## Finding the pressure that gives MgPbS2 (R3m) a chosen band gap

For MgPbS2 (R3m), I searched for the pressure that gives a band gap of 0.874 eV within 0.020 eV, using calculations with PBEsol in Quantum ESPRESSO. All structures were taken from an earlier relaxation with rev-vdW-DF2. My calculations are limited to the settings 0, 1.5, 3 and 6 GPa.

My first run, at 0 GPa, gave 1.198 eV. The starting setting was already at the limit of the range, and the value was too high, so only one direction was left to search. The run with 3 GPa gave 1.033 eV.

I drew a straight line through my last two results, which crosses the target near 5.9 GPa. The nearest setting available was 6 GPa, giving 0.879 eV. Since this lies within the tolerance, I took it as the final result and stopped.